Films with (100) faces that contain cadmium: finding a crystal by its density of states near the Fermi level

Here the target is a density of states near the Fermi level of 0.311 states/eV per atom, within 0.030 states/eV per atom. There are 9 films with (100) faces that contain cadmium to choose from. We work through them one at a time with PBEsol in Quantum ESPRESSO.

The table shows the mean nearest-neighbour distance for every candidate, taken from earlier calculations.

| candidate | crystal structure | film | mean nearest-neighbour distance (Å) |
|---|---|---|---|
| Cd2TeSe(100) | P4/nmm | 6.3 Å | 2.7229 |
| Cd3Os4Si3(100) | C2/m | 7.0 Å | 2.5118 |
| TiCd(100) | P4/nmm | 5.7 Å | 2.7447 |
| Cd5Se4S(100) | Immm | 5.9 Å | 2.7253 |
| CdAg3(100) | Pnnm | 5.0 Å | 2.8404 |
| MgSc2V2Cd(100) | Cmmm | 3.8 Å | 2.4840 |
| CdGeTe2(100) | – | 12 Å, Cd at the surface | 2.8795 |
| CdCoAs(100) | P4/nmm | 4.0 Å | 2.4085 |
| Cd(100) | I4/mmm | 13.4 Å | 2.8986 |

For films with (100) faces that contain cadmium, earlier results link mean nearest-neighbour distance and density of states near the Fermi level. Where the mean nearest-neighbour distance is larger, the density of states near the Fermi level is mostly lower. That steers the search.

1. We begin with CdGeTe2(100). It gives 0.359 states/eV per atom.
2. The result is above the target. We move to Cd(100), with a larger mean nearest-neighbour distance of 2.8986 Å. Its result is 0.329 states/eV per atom.

So this crystal is the one sought. We stop here.